Task: among 8 crystals of two elements, find one whose Debye temperature is 320 K, within 6 K. Candidates are computed one after another. We use SevenNet-l3i5 in SevenNet 0.13.0. The mean nearest-neighbour distances below are taken from earlier calculations, one per candidate.

| candidate | structure | mean nearest-neighbour distance (Å) |
|---|---|---|
| ThN | rock salt | 2.588 |
| Co3Cu2 | C2/m | 2.470 |
| Ca3In2 | P4/mbm | 3.334 |
| ScN | rock salt | 2.255 |
| Ni4Pd | C2/m | 2.472 |
| ZrIr3 | Cu3Au type | 2.819 |
| MnPt3 | Cu3Au type | 2.782 |
| SnC | zinc blende | 2.204 |

Among crystals of two elements, a larger mean nearest-neighbour distance mostly goes with a lower Debye temperature. Earlier results show this. We use it to pick the next candidate.

The first candidate is ScN. Its Debye temperature comes out as 838 K. Too high. The next candidate needs a larger mean nearest-neighbour distance. We take Ca3In2, at 3.334 Å. The result is 192 K. This is too low. So a crystal with a smaller mean nearest-neighbour distance comes next. That is ZrIr3, with a mean nearest-neighbour distance of 2.819 Å. It gives 323 K. This matches the target of 320 K. The crystal sought is found after three runs.